Among 11 crystals that contain lead, we seek one with a band gap of 2.5 eV within 0.1 eV. The calculations use LDA as implemented in SIESTA 5.4.2, one candidate at a time. Previous calculations provide the formation energy for all candidates. The table below collects them.

```
candidate   structure  formation energy (eV/atom)
ScPbSe2I        I-4m2                     -1.0214
Ba3Ta2PbO9      P-3m1                     -3.1951
PbS         NiAs type                     -0.6196
SnPbPCl          P2/m                     -0.5545
Mg2SnPb2S5        R3m                     -0.9979
SiGePb2O8        C2/m                     -1.6456
ZrPbSeO2       P4/mmm                     -2.1032
HfTiPb2O6        I4mm                     -2.8608
SnPb             R-3m                      0.0242
Mg2CdPbF8      I4/mmm                     -3.1069
Pb3TeSe2         C2/c                     -0.5108
```

The choice of candidates follows a trend in earlier results for crystals that contain lead. There, a higher formation energy mostly comes with a smaller band gap. Our first candidate, ZrPbSeO2, yields 1.0 eV. Since the value is below the target, we try Ba3Ta2PbO9, with a lower formation energy of -3.1951 eV/atom. This gives 2.5 eV. The target, 2.5 eV, is thus met by this crystal. In total the search took two runs.